We're looking among 13 crystals that contain boron for one with a bulk modulus of 77.14 GPa, to within 6.00 GPa. We work through them one by one, using PBEsol in VASP.

From earlier calculations we already know the volume per atom for every candidate. The table lists them.

```
candidate,volume per atom (Å³)
GaBSbAs (Pmm2),20.293
Al2BP3 (P3m1),17.451
TiNbB (P3m1),14.029
MgTi3B8 (P6/mmm),8.590
AlBAsN (Pmm2),12.124
MgAl3B8 (Pmmm),8.597
TaV2B6 (R-3m),8.218
Sr2BIN2 (R-3m),22.774
AlBP2 (R3m),15.835
GaB3As4 (P-43m),15.722
Al3Ga2BAs6 (P31m),21.066
Ga2InB2As5 (I-4m2),19.679
B3P2N (Imm2),9.514
```

Earlier results for crystals that contain boron show that those with a larger volume per atom mostly have a lower bulk modulus. We can use that to guide the choice.

First up is TiNbB: 145.62 GPa.

Too high. Next is Ga2InB2As5, whose volume per atom is larger at 19.679 Å³, and it gives 84.58 GPa.

A linear estimate from the last two runs points to a volume per atom of around 20.368 Å³. So next is GaBSbAs, at 20.293 Å³, and the result is 81.02 GPa.

So the search stops here: this crystal is the one, found after three runs.